The question is which of 13 crystals that contain indium has a maximum zone-centre phonon frequency without LO shift of 280.2 cm⁻¹, within 20.0 cm⁻¹. The maximum zone-centre phonon frequency without LO shift is calculated for one candidate at a time with PBE in the unnamed code.

Earlier calculations provide bulk modulus for all candidates, as summarised below.

| candidate | structure | bulk modulus (GPa) |
|---|---|---|
| LuInCu2O4 | P-3m1 | 120.23 |
| In4SbAs2P | Pmm2 | 47.10 |
| In4As3P | Cmm2 | 50.99 |
| InSb | zinc blende | 36.70 |
| In5As3P2 | Imm2 | 52.48 |
| YInO3 | R32 | 143.29 |
| GaInAs2 | P-4m2 | 53.68 |
| Al5InN6 | P31m | 179.96 |
| InBSb2 | R3m | 49.59 |
| InAgSe2 | I-42d | 44.68 |
| YInB2N4 | Cm | 83.86 |
| GaIn4As5 | Imm2 | 50.28 |
| ScInN2 | P4/mmm | 177.59 |

Earlier results for crystals that contain indium indicate that those with a higher bulk modulus mostly have a higher maximum zone-centre phonon frequency without LO shift, and the choice was guided by this.

A first calculation for InBSb2 yields 495.7 cm⁻¹. As the result is above the target, InSb was chosen next for its lower bulk modulus (36.70 GPa). This gives 163.8 cm⁻¹. A linear estimate from the last two results places the target near a bulk modulus of 41.22 GPa. The closest remaining candidate is InAgSe2, at 44.68 GPa, which gives 191.5 cm⁻¹. As the result is below the target, In4SbAs2P was chosen next for its higher bulk modulus (47.10 GPa). This gives 288.4 cm⁻¹. The result lies within tolerance, so this is the crystal being searched for.